The task is to find which of 16 crystals that contain sulfur has a Debye temperature of 410 K, within 9 K. We shall calculate the Debye temperature with PET-OMat-S in UPET, taking one candidate after another.

Before we begin, it helps to look at the volume per atom of each candidate, known from earlier calculations.

\begin{tabular}{lrr}
\hline
candidate & structure & volume per atom (Å³) \\
\hline
ReW2S6O3 & Cmmm & 22.82 \\
PbSnS2 & P4/mmm & 26.07 \\
Zn5TeS4 & I-4m2 & 21.92 \\
Mg6Te4SeS & Cm & 24.20 \\
Co2NiSn2S2 & C2/m & 16.01 \\
Zn2Hg2TeS3 & P3m1 & 25.55 \\
MgSn3S4 & Pm-3m & 23.57 \\
Mg3Cd3TeS5 & P3m1 & 26.09 \\
Nb5Te2S2 & C2/m & 19.47 \\
Cr4AlS8 & F-43m & 16.19 \\
Zn3TeS2 & I-4m2 & 23.13 \\
Mg5HgTe5S & Cm & 32.65 \\
ZnPbS2 & P4/mmm & 22.46 \\
Ta4SeS3N4 & I4mm & 13.24 \\
Zn4CdSe3S2 & I-4m2 & 23.32 \\
GeSnSeS & R3m & 24.71 \\
\hline
\end{tabular}

In earlier results for crystals that contain sulfur, the volume per atom and the Debye temperature mostly move in opposite directions, with a larger volume per atom going with a lower Debye temperature. This tells us which candidate to pick. We start with Zn4CdSe3S2, whose Debye temperature comes out as 270 K. That falls short of the target, so we choose a candidate with a smaller volume per atom, namely Co2NiSn2S2 at 16.01 Å³. The calculation gives 336 K. Since the value is too low, we look for a smaller volume per atom. Ta4SeS3N4 has 13.24 Å³, and its result is 405 K. This lies within the tolerance, so we have found our crystal after three runs.